**Screening crystals that contain lanthanum for a target mean nearest-neighbour distance**

Which of 8 crystals that contain lanthanum has a mean nearest-neighbour distance of 2.5554 Å, within 0.0200 Å? The candidates were calculated one at a time with SevenNet-0 in SevenNet 0.13.0 to answer this. The candidates are listed below together with their mean atomic mass, known in advance.

```
candidate    structure  mean atomic mass (u)
NaLaHf2O6       P4/mmm                    61
Ca3LaTa3O12        R3m                    52
La2NbVO8           I-4                    46
La2ZrCuS6        Fm-3m                    62
SrLaBi            Imm2                   145
SrLiLaNb3O9       P3m1                    44
LaPd2AsP          I4mm                    92
Ba2LaNbO6         C2/m                    60
```

Among crystals that contain lanthanum, a higher mean atomic mass has mostly gone along with a larger mean nearest-neighbour distance in earlier results, which served as a guide in this search. The first candidate is Ba2LaNbO6, whose mean nearest-neighbour distance comes out as 2.2128 Å. Being too low, the result leads to LaPd2AsP, a candidate with a higher mean atomic mass of 92 u. Its calculation gives 2.6019 Å. The value is too high, which points to a crystal with a lower mean atomic mass, and La2ZrCuS6, whose mean atomic mass is 62 u, yields 2.5562 Å. This is the crystal the search was looking for, so no further candidates were examined.